I wanted to find the pressure at which ZrPb3O5 (I4/mcm) had a mean nearest-neighbour distance of 2.1836 Å, to within 0.0010 Å, and ran PBEsol calculations in GPAW to find it. The set of settings open to calculation was 0, 1.5, 3 and 6 GPa, and nothing else.

My first run was at 0 GPa. It gave 2.1940 Å. With the result too high, I used the fact that pressure usually brings the atoms closer together to pick the side of the next step. 3 GPa gave 2.1832 Å. That was within the tolerance of the target, so the search stopped there. By interpolation between the runs, the value of exactly 2.1836 Å corresponded to roughly 2.89 GPa.